Among 9 sheets that contain selenium, we look for an electron affinity of 5.019 eV, within 0.040 eV, and run r2SCAN+rVV10 in VASP 6.6.1 on one candidate at a time. We take the crystal structures as relaxed with r2SCAN+D3(BJ) and do not relax them again. From earlier calculations, the band gap of each candidate is known:

<table>
<tr><th>candidate</th><th>form</th><th>band gap (eV)</th></tr>
<tr><td>Mo2SeS3</td><td>2 layers</td><td>1.166</td></tr>
<tr><td>In2SeS</td><td>2 layers</td><td>1.662</td></tr>
<tr><td>ZrHfSe3S</td><td>single layer</td><td>0.863</td></tr>
<tr><td>Sb6Te7Se2</td><td>2 layers</td><td>0.605</td></tr>
<tr><td>ZrHfSe4</td><td>single layer</td><td>0.849</td></tr>
<tr><td>ZrHf2Se6</td><td>single layer</td><td>0.897</td></tr>
<tr><td>Zr2TiSe6</td><td>2 layers</td><td>0.309</td></tr>
<tr><td>HfSe2</td><td>2 layers</td><td>0.899</td></tr>
<tr><td>Zr2HfTiSe8</td><td>single layer</td><td>0.427</td></tr>
</table>

The choice follows a trend in earlier results for sheets that contain selenium: a larger band gap usually comes with a smaller electron affinity.

1. ZrHfSe4 comes first and gives 5.097 eV.
2. The result exceeds the target. We therefore pick HfSe2, whose band gap is larger at 0.899 eV, and obtain 4.996 eV.

It is the crystal the search is after, so no further candidate is checked.